Which of these 12 crystals that contain magnesium has a shear modulus of 50.32 GPa, to within 2.00 GPa? To find out, we calculate the shear modulus for one candidate at a time, using MACE-MPA-0 in MACE 0.3.16.

The table below lists the mean nearest-neighbour distance of each candidate, known from earlier calculations.

| candidate | structure | mean nearest-neighbour distance (Å) |
|---|---|---|
| Mg3CdO4 | Pm | 2.009 |
| MgOsO3 | R-3c | 1.972 |
| Mg6TeSeO12 | R-3 | 1.929 |
| MgHfO3 | P4/mbm | 2.106 |
| MgSiAsP | I2_12_12_1 | 2.371 |
| BaMg2P2 | P-3m1 | 2.759 |
| MgSiAs2 | I-42d | 2.448 |
| MgHfAl2O6 | R3 | 1.918 |
| MgSiN2 | R3m | 1.796 |
| BaMg2Bi2 | P-3m1 | 3.082 |
| Na4Mg2Se3S | Fmm2 | 2.712 |
| Mg2ZnAg3 | R-3m | 2.797 |

Earlier calculations on crystals that contain magnesium show a trend that guides our choice: crystals of this kind with a larger mean nearest-neighbour distance mostly have a lower shear modulus. To begin, we calculate BaMg2Bi2 and obtain a shear modulus of 19.90 GPa. Too low. So the next pick has a smaller mean nearest-neighbour distance. MgSiAs2, with 2.448 Å, gives 25.21 GPa. Too low, so next comes MgOsO3 with a smaller mean nearest-neighbour distance of 1.972 Å, giving 49.10 GPa. This matches the target of 50.32 GPa, so this crystal is the one we were looking for. The search took three runs.